Search over strain along [0001] under uniaxial stress for a target mean nearest-neighbour distance of AlGa2In3N6 (P31m)

For AlGa2In3N6 (P31m), the strain along [0001] under uniaxial stress is varied until the mean nearest-neighbour distance comes to 1.9752 Å, within 0.0010 Å. The calculations use PBEsol in the unnamed plane-wave code. Only the settings -3, -1.5, 0, +1.5 and +3 % are available for runs.

The first run, at -3 %, gives 1.9574 Å.

The current value is too low. Since stretching a crystal usually moves its atoms apart, the next run uses 0 %, which gives 1.9686 Å.

From the last two runs, a linear estimate gives roughly +1.8 %. The closest setting that can be used is +1.5 %. It yields 1.9758 Å.

That meets the target of 1.9752 Å. Search complete.

All runs described above are listed below in the order in which they were made.

| strain (%) | mean nearest-neighbour distance (Å) |
|---|---|
| -3 | 1.9574 |
| 0 | 1.9686 |
| 1.5 | 1.9758 |